**A target formation energy among crystals that contain palladium**

This section searches 12 crystals that contain palladium for a formation energy of -0.420 eV/atom, with a tolerance of 0.030 eV/atom. The calculations use MACE-MPA-0 in MACE and proceed candidate by candidate. The volume per atom of each candidate has been calculated before. The table that follows reports these results.

| candidate | structure | volume per atom (Å³) |
|---|---|---|
| CuPd3 | I4/mmm | 14.714 |
| Sr2ZnPd2 | C2/c | 24.704 |
| NiPdSn | I4/mmm | 16.374 |
| Co2Pd | CdI2 type | 12.651 |
| Co4PdSi10 | I4/mmm | 13.540 |
| AuPd3Sn4 | C2/m | 21.509 |
| Pd2Pt | P-3m1 | 15.486 |
| HfPd | CsCl type | 18.413 |
| Fe3Pd | Cmmm | 13.068 |
| Pd2SiGe | P2_1/m | 15.536 |
| Co4PdPt2Rh | P2/m | 13.459 |
| Ti2AgPd | Pmm2 | 16.309 |

Among crystals that contain palladium, a larger volume per atom has in earlier results mostly gone together with a lower formation energy. The search draws on this tendency. Starting with Sr2ZnPd2, we obtain -0.610 eV/atom. This is too low, so a crystal with a smaller volume per atom comes next. It is AuPd3Sn4, with a volume per atom of 21.509 Å³, and it gives -0.435 eV/atom. The result falls within the tolerance around the target. This crystal is therefore the one looked for, found after two runs.